Among 14 aluminium-doped crystals, the one with a substitution energy of -2.87 eV is to be found, to within 0.20 eV. The candidates are calculated one at a time in the unnamed code with PBEsol.

Before the search is started, the known values of change in volume per atom for the candidates are listed, taken from earlier calculations.

```
candidate,crystal structure,defect,change in volume (%)
Zn4BeTe2Se3,Imm2,"Al-doped, cell of 30 atoms",1.28
MnZnNi6,P4/mmm,"Al-doped, cell of 32 atoms",0.03
GaCuSe2,P3m1,"Al-doped, cell of 36 atoms",-0.08
Hf5Ge3,P6_3/mcm,"Al-doped, cell of 32 atoms",0.42
PdPt3Si4,Pm,"Al-doped, cell of 32 atoms",0.18
Zn5CdTe5S,P3m1,"Al-doped, cell of 48 atoms",-0.08
Ga3InCu4O8,P2/m,"Al-doped, cell of 32 atoms",-1.02
CoPtO2,R-3m,"Al-doped, cell of 28 atoms",-0.42
BeSnAs2,I-42d,"Al-doped, cell of 32 atoms",-1.54
NbB,Cmcm,"Al-doped, cell of 28 atoms",3.14
ZrTiSi2Ge2,C2,"Al-doped, cell of 36 atoms",0.55
ZnHg2Te3,C2,"Al-doped, cell of 24 atoms",-1.24
CdGeAs2,I-42d,"Al-doped, cell of 40 atoms",-0.20
Ba2ZnAsN,P2_1/m,"Al-doped, cell of 40 atoms",0.17
```

Earlier results for aluminium-doped crystals show that those with a larger change in volume per atom mostly have a higher substitution energy. This is used to guide the choice of the next candidate.

First, Al-doped MnZnNi6 is calculated, and a value of -1.23 eV is found.

A smaller change in volume per atom should bring the value down, so Al-doped Ga3InCu4O8 is chosen, with -1.02 %. Its result is -2.69 eV.

A value of -2.69 eV is found for Al-doped Ga3InCu4O8, which is close enough to -2.87 eV. The search ends here, after two runs.